Which of 11 crystals that contain vanadium has a formation energy of -0.654 eV/atom, within 0.100 eV/atom? Each candidate is calculated in turn. The calculations use LDA in GPAW 26.7.0.

The table below shows the mean nearest-neighbour distance for each candidate. These values come from earlier calculations.

| candidate | structure | mean nearest-neighbour distance (Å) |
|---|---|---|
| TiVSi4 | Amm2 | 2.4512 |
| VRh | P4/mmm | 2.6136 |
| TaV5Si2C4 | P-3m1 | 2.1104 |
| Lu2VPO8 | I-4m2 | 1.7160 |
| NbVCN | P3m1 | 2.0872 |
| Li2VSbO6 | R-3 | 1.8799 |
| TiVCN | P4/mmm | 2.0539 |
| Nb3V3Sn2 | R32 | 2.5930 |
| LuVO4 | I4_1/amd | 1.7721 |
| VGaPt2 | Heusler | 2.6460 |
| VSe2 | CdI2 type | 2.4408 |

Among crystals that contain vanadium, a larger mean nearest-neighbour distance mostly goes with a higher formation energy. Earlier results show this. The choice of candidate follows from it.

The opening candidate is Lu2VPO8, with a result of -3.313 eV/atom.

That is too low. The next candidate has a larger mean nearest-neighbour distance. It is TiVSi4, with a mean nearest-neighbour distance of 2.4512 Å. It gives -0.509 eV/atom.

Linear estimate: the target lies at a mean nearest-neighbour distance of about 2.4132 Å. Among those left, VSe2 is closest, with 2.4408 Å. It gives -0.736 eV/atom.

The match is found. The search ends here, after three runs.